Target: a minimum direct gap of 0.688 eV, within 0.040 eV. Candidates: 12 crystals of three elements. Method: LDA in Elk, one calculation per candidate. The geometries come from an earlier relaxation with rev-vdW-DF2. Each candidate's mean atomic mass is already available. Here they are.

```
candidate          mean atomic mass (u)
LiPO2 (P4mm)                      17.48
Mo2Te3Se (P3m1)                  108.95
Al2PN (P-6m2)                     24.74
MgSnS2 (P4mm)                     51.78
Ge2SeS (Pmn2_1)                   64.07
MgSnO2 (P4mm)                     43.75
Pb2SeS (Amm2)                    131.36
CdSnO2 (P4mm)                     65.78
Sc2Ge2Te5 (P-3m1)                 97.02
CdPbSe2 (P3m1)                   119.39
LiSbO2 (P4mm)                     40.17
HgPbSe2 (P3m1)                   141.43
```

In earlier results for crystals of three elements, a smaller minimum direct gap mostly came with a higher mean atomic mass, so the mean atomic mass serves as a guide. We start with HgPbSe2. Its minimum direct gap comes out at 0.515 eV. The result is below the target. Moving to a lower mean atomic mass, we try CdPbSe2 (119.39 u), which gives 0.963 eV. Joining the last two results with a straight line suggests a mean atomic mass near 132.92 u. Among those left, Pb2SeS is nearest with 131.36 u. It comes out at 0.808 eV. The results so far, together with the search rule, narrow the wanted mean atomic mass to between 131.36 u and 141.43 u. Unfortunately, no candidate left to try falls there, so the search ends here. The closest value we saw was 0.808 eV, for Pb2SeS.